At which pressure does the minimum direct gap of BN (P-6m2) come to 4.16 eV within 0.01 eV? This was determined from a series of vdW-DF-cx calculations performed with VASP. Runs are available at 0, 2, 4 and 8 GPa and at no other settings.

The initial setting of 0 GPa results in 4.38 eV. Since the first run was made at an extreme setting and the value obtained was too high, the remaining settings all lie on one side. Of these, 4 GPa is the next, and it gives 4.25 eV.

The last two values, joined by a straight line, point to about 6.8 GPa. Since 8 GPa is the closest available setting, it was used next and gives 4.16 eV. This meets the target within the tolerance, and the search is therefore complete.